The question was which of 14 crystals that contain iron would give a maximum lasting d-shell moment of 3.8 μB, with a tolerance of 0.1 μB. Candidates were calculated one after the other with PBEsol+DMFT in w2dynamics 1.1.5 on the bands of Quantum ESPRESSO 7.5. Before these calculations, the structures were relaxed with PBEsol. The DMFT results are for the paramagnetic state at 600 K.

The table below gives the maximum instantaneous d-shell moment for each candidate, taken from calculations made earlier.

```
candidate    structure  max. instantaneous moment of a d shell (μB)
Fe6Si2B          P-62m                                          2.1
FeCo3B4             Pm                                          1.8
Fe2CoNi4Pd      P4/mmm                                          2.8
FePb            P6/mmm                                          2.3
Fe3Co5          I4/mmm                                          2.3
MnFe              R-3m                                          2.1
MnFe3           P4/mmm                                          2.6
FeCoPdPt          Pmmm                                          2.9
Fe2Se2S             C2                                          1.7
FeCo6Pd           Pmm2                                          2.6
Al3Fe2          I4/mmm                                          1.6
Fe6SiSn           R-3m                                          2.6
Fe7RhRe4Si4      P-43m                                          2.0
FeO             I4/mmm                                          3.9
```

Previous results for crystals that contain iron pointed to a larger maximum lasting d-shell moment in those with a larger maximum instantaneous d-shell moment, and this served as the guide for the search.

We started with Fe3Co5, which gave 1.6 μB. The result was below the target, and we moved to a larger maximum instantaneous d-shell moment with FeCoPdPt (2.9 μB), which gave 2.8 μB. Since the value was too low, the next candidate had a larger maximum instantaneous d-shell moment. This was FeO, with a maximum instantaneous d-shell moment of 3.9 μB, and it gave 3.8 μB. With this result close enough to 3.8 μB, the search among the crystals was complete.